Among 10 films that contain tellurium, we look for a density of states near the Fermi level of 1.2 states/eV per atom, within 0.2 states/eV per atom, by computing one candidate at a time with LDA in VASP.

Earlier calculations give the following values of mean nearest-neighbour distance for the candidates.

| candidate | crystal structure | film | mean nearest-neighbour distance (Å) |
|---|---|---|---|
| Bi2TeO2(100) | I4/mmm | 5.9 Å | 2.42 |
| La2CeTe3(110) | – | 8 Å, La at the surface | 3.22 |
| GaInTe2(11-20) | R-3m | 8.3 Å | 2.77 |
| CeY2Te3(110) | – | 8 Å, Y at the surface | 3.17 |
| LuCoTeSe(11-20) | P3m1 | 3.7 Å | 2.45 |
| PdPTe(010) | Cm | 5.4 Å | 2.40 |
| SmTe(10-10) | NiAs type | 7.6 Å | 3.11 |
| Mg2TeO(001) | – | 8 Å, Te at the surface | 2.37 |
| CeTe(110) | CsCl type | 8.0 Å | 3.19 |
| Cr3Te(110) | Fm-3m | 8.3 Å | 2.26 |

The choice follows a trend from earlier results: among films that contain tellurium, a larger mean nearest-neighbour distance mostly comes with a higher density of states near the Fermi level. Our first calculation, for SmTe(10-10), gives 5.2 states/eV per atom. Since the result is too high, the next candidate has a smaller mean nearest-neighbour distance. Cr3Te(110) (2.26 Å) gives 1.1 states/eV per atom. This crystal fulfils the criterion, which concludes the search.